**A worked search: band gap across crystals that contain silver**

This example shows how to search 11 crystals that contain silver for a band gap of 1.56 eV, to within 0.08 eV, by calculating the band gap of one candidate at a time with B3LYP in VASP 6.6.1. Note for beginners: the structures were not relaxed with the same method. That step was done beforehand with r2SCAN. The mean atomic mass is already known for all the candidates. It is listed below.

```
candidate            mean atomic mass (u)
ZnAg2GeTe4 (I-4)                   108.02
Ag5Br4F (I4/mmm)                    87.80
CuAgSb2S4 (Pmn2_1)                  67.90
Ag4SeSO8 (F222)                     47.89
CuAgSb2Se4 (Pmn2_1)                 91.35
Ag2SO4 (Fddd)                       44.54
Ag2SeO4 (Fddd)                      51.24
Ag5Cl4F (I4/mmm)                    70.01
AgGaS2 (I-42d)                      60.43
AlAgS2 (I-42d)                      49.74
LaAgO2 (R-3m)                       69.69
```

In earlier results for crystals that contain silver, the mean atomic mass and the band gap mostly move in opposite directions, with a higher mean atomic mass going with a smaller band gap. This tells us which candidate to pick.

1. The first candidate is Ag2SeO4. Its band gap comes out as 2.37 eV.
2. We are above the target, so we go to CuAgSb2S4, whose mean atomic mass is higher at 67.90 u. This gives 2.05 eV.
3. Using a linear estimate from the last two results, the target should lie at a mean atomic mass of about 93.41 u. The nearest candidate left is CuAgSb2Se4, at 91.35 u, which gives 1.61 eV.

The result is near enough to 1.56 eV, and this crystal is the one we wanted.